Worked solution: matching the mean nearest-neighbour distance of TiSn2Se3S3 (P3m1) by choice of biaxial strain in the (0001) plane

Question: for which biaxial strain in the (0001) plane is the mean nearest-neighbour distance of TiSn2Se3S3 (P3m1) equal to 2.580 Å, within 0.001 Å? I settle it with calculations at the PET-OMat-S+D3(BJ) level in UPET. For the calculations, I am limited to -2.25, -1.5, -0.75 and 0 %.

At −2.25 % I obtain 2.561 Å. So far the value is too low. From physics, stretching a crystal usually moves its atoms apart. I therefore continue with −1.5 %, and the result is 2.567 Å.

A linear estimate from the last two runs puts the target at about +0.12 %. I use the nearest setting, 0 %, and obtain 2.580 Å. With 2.580 Å at 0 %, the target of 2.580 Å is reached, after three runs in total.